# Finding the share of S replaced by Se that gives AlAgS2 (P3m1) a chosen lattice parameter c

At which share of S replaced by Se does the lattice parameter c of AlAgS2 (P3m1) reach 6.85 Å, within 0.01 Å? Calculations with r2SCAN in the unnamed code answer this. The possible settings are 0, 5.56, 12.5 and 25 %. Values between them were not calculated.

At 25 %, the first result is 6.92 Å. A result that is too high at an extreme setting leaves settings on one side only. The search therefore continued with 5.56 %. This run gave 6.87 Å. The step went in the right direction but fell short. At 0 %, further along, the value is 6.85 Å. This is within the tolerance, and the search ended.